Which of 11 crystals of four elements has an effective electron mass of 0.370 mₑ, within 0.050 mₑ, is determined by calculating the effective electron mass for one candidate at a time with PW91 in SIESTA 5.4.2. The band gap of each candidate is known from earlier calculations and is listed below.

| candidate | structure | band gap (eV) |
|---|---|---|
| Li2TaNbO6 | R-3 | 2.670 |
| SrCaSn2O6 | P4/mmm | 0.641 |
| AlGaAg2Te4 | I-4 | 0.587 |
| HfGeSn2O8 | Immm | 0.819 |
| Na6BrClO2 | Fm-3m | 2.049 |
| Ba3PbS2O10 | Cm | 3.180 |
| Cs2Rb2Se3S3 | Cm | 0.875 |
| MgCd4SeS4 | R3m | 0.949 |
| Mg4TeSe2S | Pmm2 | 1.837 |
| Sr2HfSnO6 | I4/m | 3.605 |
| LaVN2F2 | Imma | 1.333 |

The choice is guided by earlier results for crystals of four elements, in which a larger band gap mostly came with a larger effective electron mass. A value of 0.135 mₑ is calculated for the first candidate, MgCd4SeS4. With the result too low, Mg4TeSe2S is calculated next, as its band gap of 1.837 eV is larger. The value obtained is 0.206 mₑ. A larger band gap is sought because the last value is too low. The candidate Na6BrClO2 (2.049 eV) is taken and gives 0.338 mₑ. This result is close enough to 0.370 mₑ, and the crystal is taken as the one sought. In total, three runs were made.